Finding the biaxial strain in the (0001) plane at which HfSnS4 (P3m1) reaches a target volume per atom

Calculations with PET-OMat-S+D3(BJ) in UPET are used to locate the biaxial strain in the (0001) plane at which HfSnS4 (P3m1) has a volume per atom of 21.92 Å³, within 0.07 Å³. Calculations are available only at -2, -1, 0, +1 and +2 %.

The search starts at +1 %, where the result is 22.58 Å³. It is known that stretching a crystal usually gives it more volume. Given a result that is too high, the search continued with 0 %, which gave 22.24 Å³. A linear estimate from the last two runs places the target near −0.9 %. The closest setting that can be used is −1 %, and it yields 21.92 Å³. The search ends at −1 % with a value of 21.92 Å³, which lies within the tolerance.